Question: at which strain along [110] under uniaxial stress does the density of LaAlO3 (cubic perovskite) reach 6.478 g/cm³, within 0.010 g/cm³? Answered with PBE calculations in VASP 6.6.1. Only the settings -3, -1.5, 0, +1.5 and +3 % are open for runs.

The first run, at 0 %, gives 6.418 g/cm³. Current value: too low. It is known that stretching a crystal usually lowers its density. This points to -1.5 % as the next setting, and it gives 6.473 g/cm³. This meets the target within the tolerance, and no further runs are needed.